### Finding the share of Br replaced by I that gives Cs2LiSbBr6 (Amm2) a target mean nearest-neighbour distance

The question is at which share of Br replaced by I the mean nearest-neighbour distance of Cs2LiSbBr6 (Amm2) reaches 2.9314 Å, within 0.0100 Å. I answered it with PET-OMat-S calculations in UPET 0.3.1. I can only run the calculations at 0, 16.7, 66.7, 83.3 and 100 %, so the answer has to come from one of those settings.

At 16.7 % the first calculation gives 2.8590 Å. That falls short of the target. With only one run the direction is unknown, so I checked 0 %, which gives 2.8580 Å.

That step went the wrong way, so I tried 66.7 %, on the other side. It gives 2.9369 Å. That meets the target within the tolerance, after three runs.